### Finding the biaxial strain in the (0001) plane that gives TaWMoN3 (P3m1) the wanted density

The task here is to find the biaxial strain in the (0001) plane at which TaWMoN3 (P3m1) has a density of 13.046 g/cm³, allowing 0.030 g/cm³ either way. The calculations use PBE in VASP 6.6.1. I can only run the calculation at the following settings: -1, 0, +1 and +2 %.

I begin at -1 %, which gives 13.395 g/cm³. My result is too high at this point. Since stretching a crystal usually lowers its density, the next setting should be +1 %. It gives 13.045 g/cm³. That is close enough to the target of 13.046 g/cm³, and I stop after two runs. Interpolating between the runs, I would reach exactly 13.046 g/cm³ at about +0.99 %.